# Step by step: choosing the pressure for a wanted shear modulus in C (diamond)

Using PBE in Quantum ESPRESSO 7.5, we will search for the pressure at which the shear modulus of C (diamond) comes to 539.0 GPa, allowing a deviation of 1.0 GPa. In this tutorial, the only settings we can run are 0, 3, 6, 9 and 12 GPa.

At 0 GPa, the first run comes out at 520.0 GPa. The first run already used a setting at the end of the range, and its value came out too low. That leaves only the settings on one side of it, so the next run uses 3 GPa. It gives 526.5 GPa. Using a straight line through the two latest results, the estimate is about 8.8 GPa. The closest setting we can use is 9 GPa, and it yields 538.9 GPa. Since this lies within the tolerance, no further runs are needed.